Question: at what thickness of a film with (100) faces is the work function of NbWSi2Ge2 (C2/m) equal to 4.309 eV, within 0.005 eV? Method: r2SCAN calculations with VASP. Only the settings 4.1, 8.1, 12.2 and 16.3 Å are available for runs.

The search begins at 12.2 Å, which gives 4.321 eV. The result lies above the target. A second run at 8.1 Å shows which way to go: it gives 4.340 eV. Wrong direction. Going to the other side, at 16.3 Å, gives 4.308 eV. The result is within the tolerance, so no more runs are needed. The search took three runs.